Here I looked for the biaxial strain in the (0001) plane that gives TaNbV3Mn (R3m) a volume per atom of 14.339 Å³, allowing a deviation of 0.030 Å³. All runs used PBE in CP2K 2026.2. One thing to be aware of is that the setting cannot be varied freely. Runs are possible at -2, -1, 0, +1 and +2 % and at no other values.

The first run, at 0 %, gives 14.622 Å³.
The current result is too high, and stretching a crystal usually gives it more volume. Putting those two together, the next setting to try was -1 %. It gave 14.478 Å³.
From the last two runs, a linear estimate gives about -2.0 %. Taking the nearest available setting, -2 %, the result is 14.333 Å³.
This result is within the tolerance, which ends the search.